Among 11 crystals of four elements, we seek one with a density of 3.705 g/cm³ ± 0.200 g/cm³, computing candidates in turn with PET-OMat-S using UPET. The table gives the known mean atomic mass of every candidate.

| candidate | mean atomic mass (u) |
|---|---|
| YScSi2O7 (C2) | 27.5 |
| NbSiSnC (Cm) | 62.9 |
| Al2Ga2PN3 (P3m1) | 33.3 |
| In2B3Sb4P (R3m) | 78.0 |
| Li2TaVO6 (R-3) | 34.2 |
| TiAlNiRu (P4mm) | 58.7 |
| Al3InAs3P (Pm) | 56.4 |
| MnFe4Co3Pt2 (Pm) | 84.5 |
| Sc4Ga2PtIr (R-3m) | 88.3 |
| RbAgAu6S4 (Cm) | 125.3 |
| CdHgTeS (P3m1) | 118.2 |

Among crystals of four elements, a higher mean atomic mass has mostly gone with a higher density in earlier results, and this guides the search.

The calculation begins with CdHgTeS and yields 6.218 g/cm³.

The result exceeds the target. Next is MnFe4Co3Pt2, with a lower mean atomic mass of 84.5 u, which yields 11.082 g/cm³.

The step to MnFe4Co3Pt2 went the wrong way, showing that the mean atomic mass is not all that counts. We continue. To lower the result, the next candidate has a lower mean atomic mass: YScSi2O7 at 27.5 u, yielding 3.653 g/cm³.

This crystal is the one sought, and the search ends.